The biaxial strain in the (0001) plane is sought at which the mean nearest-neighbour distance of HfTi4CN4 (R3m) reaches 2.1188 Å, within 0.0010 Å. This is answered by calculations with PET-OMAD-S in UPET. No settings other than -2.25, -1.5, -0.75 and 0 % can be used for the runs.

The starting point is 0 %. There, 2.1319 Å is found. -1.5 % is chosen next. The reason is that the current value is too high and stretching a crystal usually moves its atoms apart. The run at -1.5 % gives 2.1182 Å. With this, the tolerance is met after two runs. No further runs are made.